## Films with (001) faces that contain tungsten: picking one by its density of states near the Fermi level

Which of these 13 films with (001) faces that contain tungsten has a density of states near the Fermi level of 0.750 states/eV per atom, within 0.030 states/eV per atom? We find out by running PBEsol in VASP 6.6.1 on one candidate at a time.

We know the mean nearest-neighbour distance of every candidate from earlier calculations. The table shows them.

```
candidate	crystal structure	film	mean nearest-neighbour distance (Å)
WO2(001)	rutile	5.3 Å	1.907
NbWMoSi6(001)	–	10 Å, Nb at the surface	2.586
TiW2(001)	Fmmm	13.3 Å	2.666
WMo2Si6(001)	Immm	19.2 Å	2.570
AgW2(001)	Fmmm	20.8 Å	2.695
W3Si4Ge2(001)	C2/m	4.5 Å	2.500
NbWSi(001)	–	10 Å, Si at the surface	2.611
NbWSi4(001)	I4_1/amd	8.0 Å	2.531
ReW2(001)	Fmmm	13.3 Å	2.661
W2Ge3O10(001)	–	7 Å, W at the surface	1.888
W7Mo2(001)	–	14 Å, Mo at the surface	2.684
Ta2W7(001)	–	14 Å, Ta at the surface	2.720
NbWMo2(001)	–	10 Å, Nb at the surface	2.644
```

For films with (001) faces that contain tungsten, earlier results tell us something useful: when the mean nearest-neighbour distance is larger, the density of states near the Fermi level is mostly higher too. So we let the mean nearest-neighbour distance steer the search.

We start with WMo2Si6(001), and its density of states near the Fermi level comes out at 0.333 states/eV per atom. That is too low, so we pick a crystal with a larger mean nearest-neighbour distance: Ta2W7(001), at 2.720 Å, which gives 0.892 states/eV per atom. If we draw a straight line through the last two points, the target sits near a mean nearest-neighbour distance of 2.682 Å. The closest remaining candidate is W7Mo2(001), at 2.684 Å, and it gives 0.678 states/eV per atom. Too low. We move to a larger mean nearest-neighbour distance and take AgW2(001), whose mean nearest-neighbour distance is 2.695 Å. It gives 0.751 states/eV per atom. So this is the crystal we are looking for, and we stop after four runs.